Which pressure gives CdFeO2 (P4/mmm) a lattice parameter a of 3.821 Å, within 0.001 Å? This is determined with PBEsol in GPAW 26.7.0. Runs are possible only at the following settings: 0, 1.5, 3 and 4.5 GPa.

First run at 3 GPa: 3.830 Å. The value so far is too high. Since pressure usually shortens the lattice parameters, the next run uses 4.5 GPa, which gives 3.821 Å. This meets the target within the tolerance. The search ends after two runs.